The aim was to find the biaxial strain in the (100) plane at which the mean nearest-neighbour distance of GaPt6Pb (P4/mmm) reached 2.7572 Å, within 0.0006 Å. Each run was an r2SCAN calculation in VASP 6.6.1. Runs were possible only at 0, +0.5, +1 and +1.5 %.

A first run was made at 0 %, giving 2.7611 Å. Starting from an extreme setting gave a value that was too high. With every remaining setting on one side, +0.5 % was tried next, and the result was 2.7573 Å. Since this lay within the tolerance, the search was complete.